## Target band gap for CdTe (zinc blende): scan of thickness of a film with (110) faces

The band gap of CdTe (zinc blende) is to reach 2.19 eV within 0.04 eV. The thickness of a film with (110) faces needed is found by calculations with HSE06@PBE in GPAW 26.7.0. Crystal structures relaxed with PBEsol before these calculations. Calculations can be run at 4.6, 9.2, 13.8 and 18.4 Å and at no other settings.

The first run, at 13.8 Å, gives 1.96 eV. The value is too low, and the direction is not yet known. A second run at 4.6 Å gives 2.70 eV. The runs at 4.6 Å and 13.8 Å bracket the target. Next, 9.2 Å between them, giving 2.17 eV. That matches 2.19 eV within tolerance, and the search stops here, after three runs.

Runs in chronological order:

| thickness (Å) | band gap (eV) |
|---|---|
| 13.8 | 1.96 |
| 4.6 | 2.70 |
| 9.2 | 2.17 |